### Setting the work function of LuAu (CsCl type) through the choice of thickness of a film with (110) faces

Using VASP with PBE, we change the thickness of a film with (110) faces for LuAu (CsCl type) until its work function lies within 0.003 eV of 3.598 eV. You can run the calculation at 5, 10, 15 and 20 Å, but at no other setting.

Starting point: 10 Å, giving 3.558 eV. The result is below the target, and the direction to move is not yet known. A run at 20 Å gives 3.600 eV. The result is close enough to 3.598 eV, and the search ends here.